Let's find, for Nb (bcc), the pressure at which the mean nearest-neighbour distance is 2.829 Å, allowing 0.003 Å either way. The calculations are done with MACE-MPA-0 in MACE. Our options for the calculation are 0, 4, 8 and 12 GPa. Any answer has to be one of these.

First we try 0 GPa, which gives 2.873 Å.

Here is the reasoning. The value is too high, and pressure usually brings the atoms closer together. Following that, we pick 8 GPa and get 2.830 Å.

So we are within the tolerance of the target and can stop here.